A target band gap among crystals of 5 elements

The search covers 14 crystals of 5 elements. The target is a band gap of 1.414 eV with a tolerance of 0.100 eV, and each candidate is calculated singly with PBE in GPAW. The formation energy of every candidate is known from earlier calculations. The following table collects these values.

```
candidate,formation energy (eV/atom)
BaSr2Ti4PbO12 (P4/mmm),-2.887
BaTiSnPbO6 (F-43m),-2.210
SrZrHfPbO6 (I-4),-2.896
InGeSnSb3Te8 (Pm),-0.058
Ba2Pd4SbAsP2 (I4mm),-0.748
Y4NbBi2SbO14 (C2/m),-2.566
Zr3CoRuWSi3 (Pm),-0.789
BaCaTi4Pb2O12 (Amm2),-2.691
Mg2Zn2Te2SeS (P4mm),-0.643
Ge6Sn3Te3SeS5 (P31m),-0.220
Cs2InBiBrCl5 (I4mm),-1.437
Ge2BiSbTe4Se (Cm),-0.120
Mg2Zn2Ge3SnO12 (R3),-1.803
Zr2PdPtSiGe (Pmm2),-0.897
```

Among crystals of 5 elements, a higher formation energy mostly goes with a smaller value of the band gap, according to earlier results. The search uses this relation.

The search starts with BaTiSnPbO6, which gives 2.770 eV. Too high a value calls for a higher formation energy. The candidate Zr2PdPtSiGe, with −0.897 eV/atom, is calculated next and gives 0.772 eV. A linear estimate based on the two most recent results suggests a formation energy of about −1.319 eV/atom. The nearest remaining crystal is Cs2InBiBrCl5, whose formation energy is −1.437 eV/atom. It gives 1.377 eV. This crystal is therefore the one sought, and the search ends.